Finding the pressure at which CdSnSe2 (P-6m2) reaches a set density of states near the Fermi level

For CdSnSe2 (P-6m2), find the pressure at which the density of states near the Fermi level comes to 0.247 states/eV per atom within 0.010 states/eV per atom. Each run is a calculation with r2SCAN in VASP 6.6.1. All structures come from an earlier relaxation with r2SCAN+rVV10, a different method. Runs can be done only at 0, 1.5, 3 and 6 GPa.

At 0 GPa, the first run gives 0.196 states/eV per atom.

Result of the first run: too low, at an extreme setting. That leaves the settings on one side only. Next: 1.5 GPa, which gives 0.252 states/eV per atom.

That result is close enough to the target of 0.247 states/eV per atom, and the search stops after two runs.

Exactly 0.247 states/eV per atom would lie near 1.37 GPa, interpolated between the runs.